**Finding the right shear strain between [100] and [010] for a target mean nearest-neighbour distance in CsAuBr2Cl (Cm)**

At which shear strain between [100] and [010] does the mean nearest-neighbour distance of CsAuBr2Cl (Cm) come to 2.6810 Å, within 0.0004 Å? I tried to answer this with PBEsol calculations in GPAW 26.7.0. Only the following settings could be computed: 0, +1.12, +2.25 and +3.38 %.

I began with +1.12 %, which gives 2.6886 Å.

Since the value is too high and one run cannot show the direction, I added a run at +3.38 %. It gives 2.6809 Å.

This is within the tolerance, so the search is over.